## Strain along [001] under uniaxial stress as a handle on the density of NiRu3 (Cmc2_1)

In this exercise, the strain along [001] under uniaxial stress is varied until the density of NiRu3 (Cmc2_1) lies within 0.01 g/cm³ of 11.49 g/cm³. The density is calculated with PET-OMat-S in UPET. Runs can only be set up at the following settings: -3, -2, -1 and 0 %.

The first run, at -2 %, gives 11.55 g/cm³.
So far the result is too high, and it is known that stretching a crystal usually lowers its density. The search therefore continues with 0 % and obtains 11.44 g/cm³.
A straight line through the last two runs reaches the target at about -0.9 %. The nearest available setting is -1 %, which gives 11.50 g/cm³.
The target of 11.49 g/cm³ is now met within the tolerance, and the search is complete.

To summarise, the next table shows all of these runs in the order they were performed.

| strain (%) | density (g/cm³) |
|---|---|
| -2 | 11.55 |
| 0 | 11.44 |
| -1 | 11.50 |